## Matching a specified volume per atom among crystals of space group Pm-3m

Target: volume per atom of 17.96 Å³, tolerance 1.00 Å³. Candidates: 11 crystals of space group Pm-3m. Method: r2SCAN. Program: the unnamed code. Calculations are made one candidate at a time. Each candidate is listed with its mean atomic mass, which does not need to be calculated.

```
candidate  mean atomic mass (u)
Na3TeH                     39.5
Sr3SbN                     79.7
Na                         23.0
Co                         58.9
Cu                         63.5
CaPb3S4                    98.7
C                          12.0
B6As                       20.0
As                         74.9
Ge                         72.6
Rb                         85.5
```

Selection rule, valid for crystals of space group Pm-3m: a higher mean atomic mass mostly indicates a larger volume per atom, according to earlier results. The first candidate is Na. Its volume per atom is 39.78 Å³. Since the value exceeds the target, the search moves to a lower mean atomic mass. C, at 12.0 u, gives 5.61 Å³. A straight line through the last two results puts the target at a mean atomic mass of about 16.0 u. Of the remaining candidates, B6As (20.0 u) comes nearest. It gives 10.24 Å³. Outcome: no match. Expected range of mean atomic mass, derived from the results so far and the search rule: 20.0 u to 23.0 u. Untried candidates within this range: none. Closest computed value: 10.24 Å³, for B6As. Runs performed: three runs.